### Finding the pressure that gives BaSnO3 (cubic perovskite) a set Poisson's ratio

We want the pressure at which the Poisson's ratio of BaSnO3 (cubic perovskite) reaches 0.2562, within 0.0020. PBEsol calculations in VASP answer this. The runs exist for 0, 5, 10 and 20 GPa, and for no other settings.

The search starts at 0 GPa, with a result of 0.2370. With the first run placed at the extreme end of the range and its result too low, the search could only move in one direction. 10 GPa was therefore tried next, giving 0.2607. The target lies between the results at 0 GPa and 10 GPa. So we try 5 GPa, between the two. It gives 0.2503. The search ends without a match. Results for 5 GPa and 10 GPa bracket the target of 0.2562, but both miss the tolerance. We report 10 GPa as the closest, at 0.2607. Linear interpolation puts the target near 7.8 GPa.